The aim is to find, among 11 sheets that contain titanium, a crystal whose work function equals 5.53 eV to within 0.04 eV. Candidates are evaluated successively by rev-vdW-DF2 calculations with VASP. For each candidate, the mean nearest-neighbour distance has been determined in earlier calculations. These values are collected below.

| candidate | form | mean nearest-neighbour distance (Å) |
|---|---|---|
| TiCrS4 | 2 layers | 2.355 |
| TiS2 | 3 layers | 2.420 |
| TiSe2 | 5 layers | 2.554 |
| TiSnSe3S | single layer | 2.532 |
| ZrTiTe4 | 2 layers | 2.809 |
| TiCrTe4 | single layer | 2.712 |
| HfTiSe2S2 | 2 layers | 2.499 |
| Ti2PTe2 | 2 layers | 2.595 |
| Ti2MoSn2Se10 | single layer | 2.576 |
| TiMoTe4 | 2 layers | 2.745 |
| Zr2TiWSe8 | single layer | 2.592 |

As earlier results for sheets that contain titanium show, candidates whose mean nearest-neighbour distance is larger usually have a work function that is smaller. The search is steered by this trend.

1. Calculation of the work function of ZrTiTe4, the first candidate, gives 5.11 eV.
2. With the result too low, TiCrTe4 is selected for its smaller mean nearest-neighbour distance (2.712 Å). Its calculated value is 5.09 eV.
3. Contrary to the rule of thumb, TiCrTe4 moved the result away from the target. Evidently the mean nearest-neighbour distance does not account for everything, and the search goes on. With the result too low, TiSe2 is selected for its smaller mean nearest-neighbour distance (2.554 Å). Its calculated value is 5.54 eV.

Accordingly, this is the crystal in question, and the search ends here.